# Search over biaxial strain in the (0001) plane for a target band gap in GaAlN2 (P3m1)

The aim is to find the biaxial strain in the (0001) plane for which GaAlN2 (P3m1) has a band gap of 3.079 eV, with a tolerance of 0.020 eV. Each run is a calculation with mBJ in VASP. The structures used here are not relaxed with the same method. They were relaxed earlier with PBE. Calculations are available only at the following settings: 0, +1.2, +2.4 and +3.6 %.

Starting at +1.2 %, we obtain 3.352 eV. This value is too high. With only one run we cannot tell in which direction to move, so we try 0 % next and get 3.429 eV. The value moved in the wrong direction. A run on the other side, at +3.6 %, gives 3.091 eV. The result lies within the tolerance, and no further runs are needed.